## Crystals that contain boron: which one has the wanted entropy at 298 K

The question is which of 11 crystals that contain boron has an entropy at 298 K of 6.3 J/(K·mol of atoms), within 0.6 J/(K·mol of atoms). The entropy at 298 K is calculated with PBEsol in VASP, one candidate at a time. Previously calculated values of the volume per atom are shown below. Each row is one candidate.

```
candidate     structure  volume per atom (Å³)
BPSe4               I-4                22.323
LuCo3B2          P6/mmm                10.286
HfNb3B8          P6/mmm                 9.241
HfTiB4             Pmmm                 9.108
AlB2             P6/mmm                 8.467
MgTi3B8          P6/mmm                 8.590
TiB                Pnma                10.402
AlB2N3             P3m1                 7.374
B2PN                 Cm                 8.574
Be2B       antifluorite                 7.885
Al3BP4            P-43m                17.999
```

The choice of candidate relies on earlier results for crystals that contain boron. In those results, the entropy at 298 K is mostly higher where the volume per atom is larger. For AlB2, the first candidate, the entropy at 298 K is 11.9 J/(K·mol of atoms). This lies above the target. Next is AlB2N3, whose volume per atom is smaller, at 7.374 Å³. Its result is 6.3 J/(K·mol of atoms). This crystal is the one that was searched for.